The aim is to find the biaxial strain in the (0001) plane at which HfSeS (P3m1) has an in-plane stress of -2.7 GPa, to within 0.5 GPa. Each trial setting is calculated with LDA using the unnamed code. Runs are available at -3, -1.5, +1.5 and +3 % and at no other settings.

The search opens with a run at +3 %, which gives 4.3 GPa.

The value obtained so far is too high. Since more stretching needs more tensile stress, the next run uses +1.5 %, which gives 2.3 GPa.

The last step went the right way but not far enough, so the next run is at -3 %, further on. It gives -4.8 GPa.

From the last two results, a linear estimate places the target at roughly -1.7 %. The run at -1.5 %, the nearest available setting, yields -2.6 GPa.

That is within the tolerance, and the search stops here, after four runs in total.